Among 11 crystals of four elements, one with a net spin moment per atom of 0.19 μB ± 0.03 μB is sought. Each candidate is calculated in turn, using PBE in SIESTA. The crystal structures were relaxed beforehand with PBEsol.

The density of states near the Fermi level of each candidate is known from earlier calculations:

```
candidate    structure  DOS within 0.2 eV of the Fermi level (states/eV per atom)
Sr2CuWO6         Fm-3m                                                       0.38
LaTi2RuO6           Cm                                                       0.23
TaMnSi2Pb2        C2/m                                                       0.57
Fe2CoPt2Ir3       Pmm2                                                       0.97
ScTiGa2O6           R3                                                       0.48
Mn3Ni3AsP2         P-6                                                       0.65
Mn2CoCuGe2       P-6m2                                                       0.67
Ba2VFeO6          Pmm2                                                       0.27
La2VAlO6        P4/mmm                                                       0.22
LaCoPdSi2        I-4m2                                                       0.58
NbMnSi2Pb2        C2/m                                                       0.59
```

The choice relies on earlier results for crystals of four elements: where the density of states near the Fermi level is higher, the net spin moment per atom is mostly larger.

First candidate: TaMnSi2Pb2. Its net spin moment per atom is 0.56 μB. Too high. Next is Ba2VFeO6, with the lower density of states near the Fermi level of 0.27 states/eV per atom, giving 0.40 μB. Above target. La2VAlO6, whose density of states near the Fermi level is lower at 0.22 states/eV per atom, gives 0.19 μB. This is the crystal that was sought. The search ends.